**Which pressure gives CdPbS2 (R3m) the wanted volume per atom**

Calculations with PET-OMat-S in UPET serve to determine the pressure at which CdPbS2 (R3m) reaches a volume per atom of 28.17 Å³, within 0.20 Å³. The accessible settings are limited to 0, 2, 4 and 6 GPa, and no intermediate values can be run.

Starting at 2 GPa, the result is 29.22 Å³. Physically, pressure lowers the volume per atom. The value so far being too high, the next run uses 4 GPa and produces 28.07 Å³. That result lies within the tolerance, so the search stops here after two runs.